**Locating a crystal with a given density among crystals that contain zirconium**

Here, 14 crystals that contain zirconium are candidates. One of them should have a density of 10.4 g/cm³, within 0.3 g/cm³. The candidates are calculated one by one with SevenNet-0, using SevenNet. The mean atomic mass of each candidate is available beforehand. It is shown here.

```
candidate     structure  mean atomic mass (u)
Y2Zr3Al3           Amm2                 66.55
Zr6Hf4VAlN12         C2                 62.80
ZrHf3N4           P-6m2                 85.34
Zr4As4C          I4/mmm                 75.18
Zr2GeO6           P-3m1                 39.01
ZrCo6Si3Ge3       P-6m2                 57.46
ZrHfRe2Si2           Pm                116.38
ZrTiSiGe           Pmm2                 59.95
ErZrHf2            Pmm2                153.87
ZrHfCN              R3m                 73.93
BaSrZrTiO6        F-43m                 46.00
Zr3Sn3N8           R-3m                 52.99
ZrHf3O8           P-4m2                 62.89
Sr2ZrGeS6         P-3m1                 53.15
```

Earlier results for crystals that contain zirconium show that those with a higher mean atomic mass mostly have a higher density. This is used to guide the choice. The search begins with ZrCo6Si3Ge3. It gives 7.5 g/cm³. Too low a value is found. Next comes Zr4As4C, whose mean atomic mass is higher, at 75.18 u. The result is 4.6 g/cm³. The result for Zr4As4C moved away from the target. This goes against the rule of thumb. So the mean atomic mass is not all that counts. The search is continued. Since the value falls short of the target, I took ErZrHf2, whose mean atomic mass is higher at 153.87 u. The result was 10.5 g/cm³. This crystal is accordingly the one looked for, and no further crystals are examined.